The question here is the biaxial strain in the (11-20) plane at which PtRu (WC type) attains a strain normal to the plane of -1.351 %, within 0.300 %, and it is answered by calculations with r2SCAN in VASP 6.6.1. Runs could be performed at -3, -1.5, +1.5 and +3 % and at no other settings.

At +3 %, the first run yields -2.489 %. Here the value was too low, and a crystal that is stretched in a plane usually gets thinner across it. The next setting chosen on that basis was -1.5 %, giving 1.823 %. The last two runs, joined by a straight line, point to about +1.8 %. The closest available setting, +1.5 %, gives -1.377 %. The result falls within the tolerance, which concluded the search.